We search 11 crystals with the zinc-blende structure for a shear modulus of 14.25 GPa, within 1.00 GPa. Candidates are calculated one by one with WC in SIESTA 5.4.2.

We already know the mean nearest-neighbour distances from earlier calculations. They are:

```
candidate	mean nearest-neighbour distance (Å)
InN	2.177
InSb	2.839
InBi	2.924
CdSe	2.625
GaP	2.371
CdTe	2.817
ZrC	2.191
HgSe	2.686
AlAs	2.473
GaAs	2.471
HfC	2.166
```

Earlier results for crystals with the zinc-blende structure link the two properties: a larger mean nearest-neighbour distance usually means a lower shear modulus. We use this to choose.

We start with CdTe, which gives 13.11 GPa.

Since the value is too low, the next candidate has a smaller mean nearest-neighbour distance. That is CdSe, with 2.625 Å. Its result is 14.66 GPa.

CdSe gives 14.66 GPa and so meets the target. That took two runs.